The task is to find, among 14 crystals that contain manganese, one whose volume per atom is 7.938 Å³ to within 0.300 Å³. Each candidate is calculated separately with PBE in the unnamed code.

The following table gives the known mean atomic mass for each candidate.

| candidate | mean atomic mass (u) |
|---|---|
| Y2Mn2N3Cl3 (P-6m2) | 43.61 |
| MnAl2B6 (R-3m) | 19.31 |
| MnHgSe2 (R3m) | 103.37 |
| Mn3Co2Ni (P4/mmm) | 56.90 |
| MnSnBi2O6 (Cm) | 68.76 |
| MnNi2Hg (Heusler) | 93.23 |
| Mn2Al2CoNiSi2 (P-4m2) | 42.20 |
| Mn2Rh2SbAs3 (Pm) | 82.78 |
| Mn2FeO3 (P-3m1) | 35.62 |
| BaCaMn2O6 (P4/mmm) | 38.33 |
| VMn2AlO6 (R3) | 28.38 |
| TaMnZn (Ama2) | 100.42 |
| Ba2ZrMnO6 (P4/mmm) | 51.68 |
| MnFeC2O6 (R-3) | 23.08 |

Earlier results for crystals that contain manganese show that those with a higher mean atomic mass mostly have a larger volume per atom. This guides the choice.

1. For the first candidate, MnNi2Hg, the calculation gives 13.973 Å³.
2. Too high. A lower mean atomic mass should help, so the next candidate is Ba2ZrMnO6, with a mean atomic mass of 51.68 u. It gives 13.563 Å³.
3. To bring the value down, we pick a crystal whose mean atomic mass is lower: MnFeC2O6, at 23.08 u. The result is 10.264 Å³.
4. Since the value is too high, we choose MnAl2B6, whose mean atomic mass is lower, at 19.31 u. Its result is 8.096 Å³.

This is the crystal we were looking for, so the search ends here.